Volume per atom of NaAgB2Se4 (I422) as a function of pressure

The aim is to find the pressure at which the volume per atom of NaAgB2Se4 (I422) reaches 16.94 Å³, within 0.10 Å³. This is determined by calculations with PBEsol in VASP 6.6.1. The set of admissible settings is restricted to 0, 2, 4 and 8 GPa.

Starting at 0 GPa, the value obtained is 18.12 Å³. At this stage the result is too high. It is known that pressure lowers the volume per atom. The search therefore moves to 2 GPa, where the calculated value is 17.46 Å³. From the last two points, a linear estimate puts the target at roughly 3.6 GPa. Using 4 GPa, the nearest available setting, the calculation gives 16.92 Å³. As this lies within the tolerance, the search terminates here.